Candidates: 9 crystals of space group P3m1. Target: an effective electron mass of 1.05 mₑ, within 0.03 mₑ. Method SCAN, code VASP 6.6.1, one candidate per run. From earlier calculations, the band gap values are as follows.

| candidate | band gap (eV) |
|---|---|
| Hf2Si3C5 | 1.5 |
| La2LuYO6 | 4.5 |
| In2BN3 | 0.5 |
| Mg2PCl | 2.4 |
| Cd4Te3Se | 0.7 |
| SrAlSnH | 0.8 |
| Ca2PI | 2.4 |
| HfSi4GeC6 | 1.0 |
| AlInP2 | 1.8 |

Earlier results for crystals of space group P3m1 show that those with a larger band gap mostly have a larger effective electron mass. This guides the choice.

The search starts with Mg2PCl, which gives 0.31 mₑ.

Too low. The next choice is La2LuYO6, whose band gap is larger at 4.5 eV. It yields 1.04 mₑ.

The target value 1.05 mₑ is met by this crystal, and the search stops.